# Finding the pressure that gives SiGeO4 (Cmmm) a target mean nearest-neighbour distance

For SiGeO4 (Cmmm) we ask which pressure gives a mean nearest-neighbour distance of 1.823 Å within 0.001 Å. The answer comes from a series of PET-OMat-S calculations carried out in UPET 0.3.1. Keep in mind that runs are possible only at 0, 1.5, 3 and 6 GPa.

The starting run at 6 GPa comes out at 1.810 Å. At this point the value is too low. Recall that pressure usually brings the atoms closer together. Following this, we move to 3 GPa, which gives 1.816 Å.

From the last two runs, a straight line suggests -0.5 GPa. We take the nearest available setting, 0 GPa, and obtain 1.823 Å. That is within the tolerance, and the search ends here.